# Search among crystals of space group I4/mmm that contain copper for a crystal with a set shear modulus

It is to be found which of 14 crystals of space group I4/mmm that contain copper reaches a shear modulus of 58.47 GPa to within 3.00 GPa. For this, PET-OMat-S calculations in UPET are run on one candidate at a time.

The following table lists the mean nearest-neighbour distance of the candidates, taken from earlier calculations.

| candidate | mean nearest-neighbour distance (Å) |
|---|---|
| Ni2Cu2Rh | 2.50 |
| TiGa5Cu2 | 2.68 |
| Al7CuRu8 | 2.59 |
| Al2Ni5Cu | 2.51 |
| AlCuPt2 | 2.66 |
| Al8CoCu2Ru | 2.47 |
| Cu2Ir | 2.58 |
| ThAl8Cu4 | 2.65 |
| Cu2Pb | 2.67 |
| V3Cu2 | 2.54 |
| InCuAu2 | 2.88 |
| In8CoCuPd2 | 2.72 |
| CuAg3 | 2.85 |
| CoNi2Cu2 | 2.47 |

The selection is guided by a trend seen in earlier results for crystals of space group I4/mmm that contain copper: where the mean nearest-neighbour distance is larger, the shear modulus is mostly lower.

1. A first calculation was made for In8CoCuPd2, giving 23.31 GPa.
2. Since the result was too low, V3Cu2 was chosen next for its smaller mean nearest-neighbour distance of 2.54 Å. A value of 57.51 GPa was obtained.

This crystal is therefore taken to be the one sought, and the search is concluded after two runs.